### Adjustment of the share of As replaced by P for a chosen maximum zone-centre vibration frequency of CdSnAs2 (I-42d)

To find the share of As replaced by P that gives CdSnAs2 (I-42d) a maximum zone-centre vibration frequency of 306 cm⁻¹ within 2 cm⁻¹, I ran a series of PET-OMat-S calculations with UPET 0.3.1. Only a fixed set of settings could be run, namely 0, 25, 50, 75 and 100 %.

A first run at 0 % resulted in 210 cm⁻¹. At the extreme setting used first, the result came out too low. This left settings on one side only, and the following run, at 50 %, gave 306 cm⁻¹. The result meets the target of 306 cm⁻¹ within the tolerance, which ended the search after two runs.